Target: a volume per atom of 13.52 Å³ ± 0.06 Å³ for InAlN2 (R3m). Parameter varied: biaxial strain in the (0001) plane. Method: PBEsol, Quantum ESPRESSO 7.5. The available settings are limited to -3, -1.5, 0, +1.5 and +3 %, and each run uses one of these.

First setting: 0 %. Result: 12.90 Å³.

At this stage the result is too low, and stretching a crystal usually gives it more volume. Setting +3 % is therefore run next. It gives 13.48 Å³. The value is within the tolerance, which ends the search after two runs.